We search 12 films with (111) faces for an ionisation energy of 4.865 eV, within 0.200 eV. Each candidate needs its own calculation. These use PBE in ABINIT. The table below lists the band gap of each candidate from earlier calculations.

```
candidate      crystal structure                     film  band gap (eV)
SrH2(111)               fluorite                   10.2 Å            1.7
Rb2SnBr6(111)              Fm-3m                   12.7 Å            1.5
SrF2(111)                      –   10 Å, F at the surface            6.3
RbKS(111)                      –    9 Å, K at the surface            1.9
Rb2S(111)                      –   9 Å, Rb at the surface            1.7
RbNaS(111)                     –   9 Å, Na at the surface            1.6
Sr3H2F4(111)                   –   10 Å, H at the surface            4.4
Sr3Cl2F4(111)                  –  10 Å, Cl at the surface            5.4
PbF2(111)               fluorite                   13.8 Å            4.3
Cs2SnCl6(111)              Fm-3m                   12.4 Å            2.7
Si(111)                  diamond          9.4 Å, H-capped            1.1
CsRbS(111)                     –   9 Å, Cs at the surface            1.5
```

For films with (111) faces, earlier results link two properties. A larger band gap mostly comes with a higher ionisation energy. We pick candidates with this in mind.

1. We start with PbF2(111). The result is 6.697 eV.
2. The result is above the target. The next candidate should have a smaller band gap. We take Cs2SnCl6(111), whose band gap is 2.7 eV. It gives 6.852 eV.
3. The value for Cs2SnCl6(111) is further from the target than before. The band gap alone does not decide the outcome. We keep searching. We are above the target. Next is Rb2SnBr6(111), with a smaller band gap of 1.5 eV. Its result is 6.388 eV.
4. The last result is too high. We therefore try Si(111), whose band gap of 1.1 eV is smaller. This gives 4.836 eV.

This crystal meets the tolerance. The search ends after four runs.